For InCuSeS (R3m), we vary the strain along [11-20] under uniaxial stress and calculate the uniaxial stress with PBE in GPAW until it meets -0.367 GPa, within 0.070 GPa. Our setup supports runs at -1, -0.5, +0.5 and +1 % only.

The first run, at +0.5 %, gives 0.312 GPa. The current result is too high, and more stretching needs more tensile stress. The next run therefore uses -1 % and yields -0.676 GPa. The last two runs, joined by a straight line, point to roughly -0.53 %. At -0.5 %, the nearest available setting, the result is -0.324 GPa. The result matches the target of -0.367 GPa within the tolerance, and the search stops after three runs.